The question is at which biaxial strain in the (0001) plane the strain normal to the plane of Bi4Te3 (R-3m) reaches -1.9 %, within 0.4 %. Calculations with PBE in VASP 6.6.1 answer it. Values can be obtained at -3, -1.5, +1.5 and +3 %, but not in between.

A first run is made at -1.5 %. The result is 1.9 %. The next run uses +3 % and gives -3.5 %. This choice follows from the last result, which was too high, and from the fact that a crystal that is stretched in a plane usually gets thinner across it. A linear estimate from the last two runs puts the target near +1.7 %. The closest available setting is +1.5 %, which gives -1.8 %. This lies close enough to the target of -1.9 %. The search stops after three runs.